**Finding the pressure at which Al2AgSn2Sb (P-6m2) reaches a target lattice parameter c**

We sought the pressure at which the lattice parameter c of Al2AgSn2Sb (P-6m2) reaches 6.20 Å, within 0.01 Å, using PBE+D3 calculations in CP2K. Only the settings 0, 1.5, 3 and 6 GPa are accessible in the present set of runs.

We started at 0 GPa, which gives 6.41 Å. At this stage the result was too high. It is known that pressure usually shortens the lattice parameters, so 3 GPa was chosen next, giving 6.29 Å. At 6 GPa, the setting closest to the linear estimate of 5.2 GPa, the result is 6.20 Å. The result agrees with the target of 6.20 Å within the tolerance, so the search stopped here.